### Locating the number of layers that yields a desired electron affinity for WS2 (P6_3/mmc)

This section locates the number of layers at which the calculated electron affinity of WS2 (P6_3/mmc) equals 3.73 eV, within 0.02 eV. All runs use PBE+D3(BJ) in VASP 6.6.1. Calculations are available only at 1, 2, 3 and 5 layers.

The first run, at 2 layers, gives 3.88 eV.

Too high, but a single point leaves the direction open, so a second run follows at 1 layer. It yields 3.73 eV.

The search is complete after two runs, since this value matches the target within the tolerance.